At which biaxial strain in the (010) plane does MgSiN2 (Pna2_1) have a band gap of 3.895 eV, within 0.020 eV? Calculations with PBE in CP2K provide the answer. The calculations can only be run at the following settings: -1.2, 0, +1.2 and +2.4 %.

A first calculation at 0 % yields 3.849 eV.

The result is too low, but from one point we cannot yet see the direction. A second run at -1.2 % gives 3.965 eV.

The search therefore ends without a setting that reaches the target within the tolerance. The results for -1.2 % and 0 %, which sit next to each other in the range, bracket the target of 3.895 eV, but both lie outside the tolerance. The best we can report is 0 %, with 3.849 eV, and a linear interpolation places the target at roughly -0.5 %.